### HfO2 (P4_2/nmc): steering its band gap with the strain along [001] under uniaxial stress

The task is to find the strain along [001] under uniaxial stress at which HfO2 (P4_2/nmc) has a band gap of 4.911 eV, within 0.010 eV. Calculations with r2SCAN, run in Quantum ESPRESSO, provide the answer. These calculations start from structures that had already been relaxed with PBEsol. The available runs cover -1.5, 0, +1.5 and +3 % and nothing in between.

The search opens at 0 %, where the result is 4.778 eV.
The result lies below the target, and one run cannot tell whether to raise or lower the setting. A second run at +3 % probes this and gives 4.938 eV.
One result at 0 % lies on one side of the target and one at +3 % on the other, so we run at +1.5 % in between and obtain 4.869 eV.
None of the settings works. The target of 4.911 eV lies between the values from +1.5 % and +3 %, adjacent settings that both fall outside the tolerance. Of these, +3 % is closer, with 4.938 eV. Interpolating linearly, the target corresponds to about +2.4 %.